This search asks which of 12 crystals that contain aluminium has an elastic constant C11 of 98.8 GPa to within 8.0 GPa. Candidates are calculated one by one with SevenNet-0, using SevenNet.

Earlier calculations give the formation energy for every candidate, as listed here.

```
candidate,structure,formation energy (eV/atom)
Al2TeC,R3m,-0.0085
AlGaIn2Se6,P-6m2,-0.5006
AlBi3O6,R3,-1.5970
Al2GaBSb4,P3m1,0.0923
AlGa2P3,I-4m2,-0.5012
ZrMnAlCo,F-43m,-0.3975
AlNiAgRu,F-43m,0.0122
Al4Ni3Ag,P4/mmm,-0.4955
Al3CuAs2Se2,P-4m2,-0.5565
AlGaO3,R3,-2.3910
Al4CoNi2Ru,R-3m,-0.6815
BaLaAlO4,I4mm,-3.0813
```

The choice is guided by a trend seen in earlier results for crystals that contain aluminium: a higher formation energy mostly means a lower elastic constant C11. First we calculate Al4CoNi2Ru and obtain 251.2 GPa. We need a lower value, so we choose Al2GaBSb4 with its higher formation energy of 0.0923 eV/atom. It gives 61.4 GPa. Linear estimation from the last two results points to a formation energy of about -0.0602 eV/atom. Next is Al2TeC, closest at -0.0085 eV/atom, giving 98.6 GPa. This is the crystal we were after, which ends the search after three runs.